The search looks among 11 crystals that contain silicon for one with a maximum zone-centre phonon frequency without LO shift of 590.13 cm⁻¹, within 20.00 cm⁻¹. Each candidate is calculated in turn with MACE-MPA-0 in MACE. The table lists the candidates with their mean nearest-neighbour distance. The values come from earlier calculations.

\begin{tabular}{lr}
\hline
candidate & mean nearest-neighbour distance (Å) \\
\hline
HfSi7C8 (P3m1) & 1.918 \\
FeMoSi2 (P2\_1) & 2.341 \\
Ta2Mo2Si5Ge3 (Amm2) & 2.655 \\
SiSe2 (I-42d) & 2.311 \\
Ta3WSi8 (Immm) & 2.646 \\
Zr2NbSiC4 (P3m1) & 2.055 \\
Ni2Pt2MoSi4 (P3m1) & 2.382 \\
CoMoSi (half-Heusler) & 2.408 \\
TiSi4C5 (R3m) & 1.913 \\
HfTiSi2Ge2 (C2) & 2.647 \\
Ni3PdSi8 (Cmmm) & 2.370 \\
\hline
\end{tabular}

In crystals that contain silicon, the mean nearest-neighbour distance and the maximum zone-centre phonon frequency without LO shift mostly move in opposite directions, as earlier results show. Those with a larger mean nearest-neighbour distance thus tend to have a lower maximum zone-centre phonon frequency without LO shift. This guided the search. First, CoMoSi is tried. It gives a maximum zone-centre phonon frequency without LO shift of 286.68 cm⁻¹. The result is below the target. So the next candidate has a smaller mean nearest-neighbour distance: Zr2NbSiC4, at 2.055 Å. It gives 579.08 cm⁻¹. This crystal is therefore the one sought.